The task: find among 10 crystals of space group P-4m2 one whose minimum direct gap is 0.84 eV, within 0.20 eV. I worked through the candidates one at a time with G0W0@PBE in VASP. The geometries were relaxed beforehand, using PBE.

Here is the mean atomic mass of each candidate, known in advance:

```json
[
  {"candidate": "Ga2SbP", "mean atomic mass (u)": 73.0},
  {"candidate": "Zr3HfO8", "mean atomic mass (u)": 48.3},
  {"candidate": "ZnCdSe2", "mean atomic mass (u)": 83.9},
  {"candidate": "ZrGeO4", "mean atomic mass (u)": 38.0},
  {"candidate": "ZrHfO4", "mean atomic mass (u)": 55.6},
  {"candidate": "AlInP2", "mean atomic mass (u)": 50.9},
  {"candidate": "GaAl3As4", "mean atomic mass (u)": 56.3},
  {"candidate": "InBN2", "mean atomic mass (u)": 38.4},
  {"candidate": "Zr2HfTiO8", "mean atomic mass (u)": 44.7},
  {"candidate": "Al2GaInSb4", "mean atomic mass (u)": 90.7}
]
```

In earlier results for crystals of space group P-4m2, a higher mean atomic mass is mostly paired with a smaller minimum direct gap. I used that pattern to decide which candidate to try.

First up is GaAl3As4, with a minimum direct gap of 1.94 eV.

That is too high, so next comes a crystal with a higher mean atomic mass: Ga2SbP, with 73.0 u. It gives 0.73 eV.

With this, the search is over: this crystal is the one I was after.